### Matching a target maximum zone-centre phonon frequency without LO shift within crystals of space group P4/mmm

Among 14 crystals of space group P4/mmm, one with a maximum zone-centre phonon frequency without LO shift of 408.43 cm⁻¹ is sought. The tolerance is 20.00 cm⁻¹. Calculations use PBEsol in the unnamed plane-wave code and cover one candidate per run. The candidates and their known mean atomic masses are as follows.

| candidate | mean atomic mass (u) |
|---|---|
| Co2NiSn | 73.8 |
| HfMoSi4 | 64.5 |
| In4CuAu | 120.0 |
| InP2BrO4 | 40.1 |
| ZnNi | 62.0 |
| MgZr2Ti | 63.7 |
| TaAl5Rh4 | 72.8 |
| CuPd2Sn | 98.8 |
| NbAl3Ni2 | 48.5 |
| Fe5Co4Ni | 57.4 |
| La2AlBiO6 | 61.0 |
| Al3PtRu2 | 79.7 |
| TiCrCN | 31.5 |
| Li5TiAs2N | 27.4 |

For crystals of space group P4/mmm, earlier results link the mean atomic mass to the maximum zone-centre phonon frequency without LO shift. A higher mean atomic mass mostly means a lower maximum zone-centre phonon frequency without LO shift. Candidates are chosen accordingly.

Run 1: CuPd2Sn. Result: 209.37 cm⁻¹. The last result is too low. A crystal with a lower mean atomic mass is next. This is TaAl5Rh4, with a mean atomic mass of 72.8 u. It gives 406.22 cm⁻¹. The condition is fulfilled by this crystal. No further candidates are examined.